**Screening crystals of four elements for a target extinction coefficient at 589 nm**

We search 9 crystals of four elements for an extinction coefficient at 589 nm of 3.23, allowing 0.10. The candidates are calculated one after another with r2SCAN, using VASP 6.6.1. The band gap of the candidates, from earlier calculations, is as follows.

| candidate | structure | band gap (eV) |
|---|---|---|
| V2MnGa2Ni3 | Pn-3m | 0.00 |
| Zr2TiNbN2 | Amm2 | 0.00 |
| CaMg2PN | P4/mmm | 0.64 |
| Zn3Be2TeS4 | R3m | 1.89 |
| Al2TeSeS | Cc | 3.03 |
| Lu5YAl2N2 | I4/mmm | 0.00 |
| Mn2FeNiO6 | R3 | 0.00 |
| Ba2ZrHfO6 | P4/mmm | 3.83 |
| In4Cu4SeS7 | Imm2 | 0.29 |

The choice is guided by earlier results for crystals of four elements, in which a larger band gap mostly comes with a lower extinction coefficient at 589 nm.

For the first candidate, Ba2ZrHfO6, the calculation gives 0.00. The value falls short of the target, which points to a crystal with a smaller band gap. In4Cu4SeS7 has 0.29 eV, and its calculation gives 0.66. This is too low, so the next candidate should have a smaller band gap: V2MnGa2Ni3, with 0.00 eV. It gives 3.19. This is the crystal we were looking for, so the search ends here.